The aim is to find the share of Al replaced by Ga at which the lattice parameter a of Al2O3 (C2/m) reaches 12.0997 Å, within 0.0300 Å. Calculations with revPBE+D3 in SIESTA 5.4.2 are used to answer this. Runs can be performed at 0, 25, 50, 75 and 100 %, and at no settings in between.

The first run, at 75 %, gives 12.2599 Å. To learn which way the value moves, a second run is made at 50 %, since the result so far is too high. This run gives 12.1184 Å. Since this falls within the tolerance, the search is finished.